The question was at which biaxial strain in the (001) plane the density of TiWO5 (Pmc2_1) reached 4.64 g/cm³, within 0.02 g/cm³. We answered it with PET-OMAD-S calculations in UPET 0.3.1. The available settings were -2, -1, 0, +1 and +2 %. No others could be used.

The first run was at 0 %. It gave 4.52 g/cm³.

Stretching a crystal usually lowers its density. The value so far was too low, so this fixed the side to search. We ran -1 % and obtained 4.59 g/cm³.

We drew a straight line through the last two results. It hit the target near -1.7 %. We ran the closest setting, -2 %, and got 4.67 g/cm³.

The search ended without a match. -2 % and -1 % sat next to each other, and the target of 4.64 g/cm³ lay between their results. Both missed the tolerance. -2 % was closer and gave 4.67 g/cm³. Straight-line interpolation placed the target near -1.6 %.